Among 10 crystals of space group P31m, we seek one whose band gap is 0.794 eV within 0.100 eV, calculating candidates one by one with LDA in GPAW 26.7.0.

For all candidates, the mean atomic mass is available beforehand:

\begin{tabular}{lr}
\hline
candidate & mean atomic mass (u) \\
\hline
Si5GeC6 & 23.8 \\
Ge5SnC6 & 46.2 \\
GeSn5C6 & 61.5 \\
Al5BP6 & 27.6 \\
TaPbSeS & 124.8 \\
Hf3TiSi2C6 & 59.3 \\
Mg3ICl5 & 41.9 \\
Zn3SiGe2C3S3 & 41.8 \\
Cd2Hg3PbSe3S3 & 113.9 \\
Al6AsN5 & 25.6 \\
\hline
\end{tabular}

Among crystals of space group P31m, a higher mean atomic mass mostly goes with a smaller band gap, according to earlier results. The search uses this trend to pick the next candidate. The search opens with Mg3ICl5, at 4.563 eV. The next candidate, TaPbSeS, has a higher mean atomic mass of 124.8 u, chosen because the last result was too high. Its result is 0.000 eV. A linear estimate from the last two results places the target near a mean atomic mass of 110.4 u. The closest remaining candidate is Cd2Hg3PbSe3S3 (113.9 u), which yields 0.317 eV. Since the result falls short of the target, the next choice is GeSn5C6, whose mean atomic mass of 61.5 u is lower. It yields 1.443 eV. After four runs, the search stops short of its aim. The accumulated results and the guiding rule place the mean atomic mass of the wanted crystal between 61.5 u and 113.9 u. None of the remaining candidates lies in that interval, and the nearest value obtained was 0.317 eV, for Cd2Hg3PbSe3S3.